## In search of the right biaxial strain in its plane: the mean nearest-neighbour distance of WSe2 (single layer)

The aim here is to find the biaxial strain in its plane at which WSe2 (single layer) attains a mean nearest-neighbour distance of 2.5669 Å, to within 0.0008 Å. The answer comes from calculations with PBE, run in VASP. Calculations are available only at the following settings: -1.2, 0, +1.2 and +2.4 %.

At 0 %, the starting point, the calculation returns 2.5606 Å. It is well established that stretching a crystal usually moves its atoms apart. As the current result was too low, the setting +2.4 % was the sensible next choice, and it returned 2.5728 Å. A straight line through the last two runs reaches the target at about +1.2 %. The nearest available setting is +1.2 %, which gives 2.5665 Å. This meets the target within the tolerance, and three runs were needed in all.